### Which of the crystals that contain mercury has the required minimum direct gap

The task is to find a crystal with a minimum direct gap of 1.5 eV, within 0.1 eV, among 10 crystals that contain mercury. The minimum direct gap of each candidate is computed separately with PBE in CP2K.

The table lists the mean nearest-neighbour distance of every candidate, taken from earlier calculations.

```
candidate      structure  mean nearest-neighbour distance (Å)
MgHg2S3            I-4m2                                 2.55
HgSO4             Pmn2_1                                 1.63
CdHgS2            Pmn2_1                                 2.59
Mg3HgO4             Cmmm                                 2.18
Zn3Cd2HgS6          P3m1                                 2.43
HgPbSeS             Pmm2                                 2.72
HgHF        half-Heusler                                 2.40
Li2HgGeO4         C222_1                                 1.90
Zn3HgTe4            P3m1                                 2.71
Cd3HgSe2S2            Pm                                 2.61
```

The choice is guided by a trend seen in earlier results for crystals that contain mercury: a larger mean nearest-neighbour distance mostly comes with a smaller minimum direct gap. We begin with MgHg2S3 and obtain 0.4 eV. The result is below target, so a smaller mean nearest-neighbour distance is called for. HgSO4 has 1.63 Å and comes out at 1.5 eV. The search therefore ends with this crystal.